# Search over biaxial strain in the (10-10) plane for the target volume per atom of Ti2O3 (R-3c)

The goal is the biaxial strain in the (10-10) plane that brings the volume per atom of Ti2O3 (R-3c) to 10.49 Å³, with a tolerance of 0.01 Å³. The runs use MACE-MPA-0 in MACE. The available runs cover -1, 0, +1 and +2 % and no other settings.

The search begins at +2 %, with a result of 10.73 Å³.

The value so far is too high. Since stretching a crystal usually gives it more volume, the search moves to +1 %, which gives 10.63 Å³.

A straight line through the two latest results meets the target near -0.4 %, so the next run uses 0 % and returns 10.56 Å³.

From a linear estimate on the last two points, the target lies at about -1.0 %. The run at the nearest setting, -1 %, gives 10.49 Å³.

This value falls within the tolerance, and the search concludes.